**Search over number of layers for a target ionisation energy of MoS2 (P6_3/mmc)**

For MoS2 (P6_3/mmc), the question was at which number of layers its ionisation energy would equal 5.723 eV, within 0.030 eV. It was answered with rev-vdW-DF2 calculations run in Quantum ESPRESSO. The calculations could be set up only at the following settings: 1, 2, 3 and 4 layers.

A first run was made at 3 layers, giving 5.608 eV. The value fell short of the target, and one run alone gave no direction. A run at 4 layers followed and gave 5.563 eV. The step had been in the wrong direction. A run at 2 layers, on the opposite side, gave 5.722 eV. This met the target within the tolerance. In all, three runs were made.